### Gallium vacancies in crystals that contain oxygen: search for a given defect formation energy

We searched 11 gallium vacancies in crystals that contain oxygen for one with a defect formation energy of 7.774 eV (within 0.100 eV). Candidates were calculated one after another with PET-OMat-S in UPET.

Earlier calculations had given the maximum shift of a host atom for every candidate, as shown in the following table.

```json
[
  {"candidate": "Ga2CO", "crystal structure": "P3m1", "defect": "Ga vacancy (next to 3 C and 1 O), cell of 35 atoms", "max. shift of a host atom (Å)": 0.136},
  {"candidate": "AlGa2InO6", "crystal structure": "R3", "defect": "Ga vacancy (site 2 of 2), cell of 39 atoms", "max. shift of a host atom (Å)": 0.219},
  {"candidate": "InGaZnO4", "crystal structure": "R3m", "defect": "Ga vacancy, cell of 27 atoms", "max. shift of a host atom (Å)": 0.389},
  {"candidate": "AlGa3O6", "crystal structure": "R3", "defect": "Ga vacancy (site 1 of 3), cell of 39 atoms", "max. shift of a host atom (Å)": 0.331},
  {"candidate": "ScGaO3", "crystal structure": "R32", "defect": "Ga vacancy, cell of 39 atoms", "max. shift of a host atom (Å)": 0.273},
  {"candidate": "GaAuO2", "crystal structure": "P6_3/mmc", "defect": "Ga vacancy, cell of 31 atoms", "max. shift of a host atom (Å)": 0.117},
  {"candidate": "LaGaO3", "crystal structure": "R-3c", "defect": "Ga vacancy, cell of 29 atoms", "max. shift of a host atom (Å)": 0.265},
  {"candidate": "GaCuO2", "crystal structure": "R-3m", "defect": "Ga vacancy, cell of 27 atoms", "max. shift of a host atom (Å)": 0.202},
  {"candidate": "ScGa3O6", "crystal structure": "R3", "defect": "Ga vacancy (site 3 of 3), cell of 39 atoms", "max. shift of a host atom (Å)": 0.240},
  {"candidate": "Ga3InO6", "crystal structure": "R3", "defect": "Ga vacancy (site 2 of 3), cell of 39 atoms", "max. shift of a host atom (Å)": 0.227},
  {"candidate": "GaInO3", "crystal structure": "R32", "defect": "Ga vacancy, cell of 39 atoms", "max. shift of a host atom (Å)": 0.239}
]
```

For gallium vacancies in crystals that contain oxygen, earlier results indicated that the defect formation energy is mostly higher where the maximum shift of a host atom is larger. The choice was guided by this.

First calculated was the Ga vacancy in AlGa2InO6, with a defect formation energy of 8.747 eV. Since the result was too high, we chose the Ga vacancy in Ga2CO, with a smaller maximum shift of a host atom (0.136 Å). Its result was 4.796 eV. Following a straight line through the last two points, we aimed for a maximum shift of a host atom of about 0.199 Å. The nearest remaining crystal, the Ga vacancy in GaCuO2 at 0.202 Å, gave 5.776 eV. No crystal was found. The rule used for the search, together with the results up to that point, placed the required maximum shift of a host atom between 0.202 Å and 0.219 Å. None of the remaining candidates had a value there. Of the crystals computed, the Ga vacancy in AlGa2InO6 came closest, with 8.747 eV.